The goal was to identify which of 14 crystals of four elements has a Young's modulus of 314.65 GPa to within 10.00 GPa. For this purpose, the Young's modulus was calculated with PET-MAD-S 1.6 in UPET, one candidate after another.

Values of the mean nearest-neighbour distance for all candidates are available from earlier calculations and are listed below.

```
candidate,mean nearest-neighbour distance (Å)
VWSi3Ge (Cm),2.5719
Zr3HfCN3 (Amm2),2.2813
Ga2InB3N6 (P3m1),1.6950
MgCd5TeSe5 (Cm),2.6435
YScAlN3 (P3m1),2.2168
Cs2LaAgCl6 (Fm-3m),2.9609
Cd4TeSe2S (P3m1),2.6391
TiTaSi2Ge2 (C2),2.5749
Al5Ga2As5P2 (R3m),2.4212
Cs4Sn3PbI12 (I4/m),3.3062
Nb3Mo3C2N4 (P-3m1),2.2039
AlGaCu2Te4 (Pc),2.5914
Zn3Sb2S2Cl8 (C2/m),2.4575
Hf3Rh3SiGe2 (P-6),2.5620
```

Since earlier results for crystals of four elements show that a lower Young's modulus is mostly found where the mean nearest-neighbour distance is larger, the search was directed accordingly.

The first candidate, Nb3Mo3C2N4, gives a Young's modulus of 402.23 GPa. This is above the target, so we turned to a crystal with a larger mean nearest-neighbour distance, namely Al5Ga2As5P2 (2.4212 Å), which gives 105.06 GPa. A straight line through the last two results puts the target at a mean nearest-neighbour distance of about 2.2679 Å. Of the candidates left, Zr3HfCN3 comes nearest, with 2.2813 Å. It gives 364.77 GPa. The search does not yield a crystal with the desired properties. On the basis of the results already in hand and the rule that directed the choice of candidates, such a crystal would have a mean nearest-neighbour distance from 2.2813 Å to 2.4212 Å, but none of the untried candidates lies in this range. The nearest approach to it came from Zr3HfCN3, with 364.77 GPa.